A density of states near the Fermi level of 0.541 states/eV per atom, within 0.030 states/eV per atom, is the target of this search among 12 crystals that contain ruthenium. For each candidate, the density of states near the Fermi level is obtained from a separate r2SCAN calculation in the unnamed plane-wave code. These calculations were performed on structures that had already been relaxed at the PBEsol level. The mean atomic mass of each candidate is already known and is listed in the following table.

| candidate | structure | mean atomic mass (u) |
|---|---|---|
| RuWO5 | I4mm | 52.13 |
| Ta2CoRu | P4/mmm | 130.48 |
| LiIn2Ru | Heusler | 84.41 |
| CoNiPtRu | P4mm | 103.44 |
| TiAl2Ru3 | P-3m1 | 67.51 |
| CoNiRuSi6 | P3m1 | 43.02 |
| CoNiRuSi6 | Imm2 | 43.02 |
| CuAgRu | P3m1 | 90.83 |
| Ni3RuSi3Ge | Pm | 54.25 |
| CoRu | Cmcm | 80.00 |
| Sr2HfRuO6 | I4/m | 55.08 |
| Al5Cu3Ru2 | C2/m | 52.77 |

Earlier results for crystals that contain ruthenium show that those with a higher mean atomic mass mostly have a higher density of states near the Fermi level. This is used to guide the choice of candidates.

As the first candidate, Al5Cu3Ru2 is calculated, and its density of states near the Fermi level comes out as 0.364 states/eV per atom.

This result is below the target, so a crystal with a higher mean atomic mass is taken next: TiAl2Ru3, whose mean atomic mass is 67.51 u. It gives 0.548 states/eV per atom.

The search ends here, since this crystal reaches the target of 0.541 states/eV per atom within the tolerance after two runs.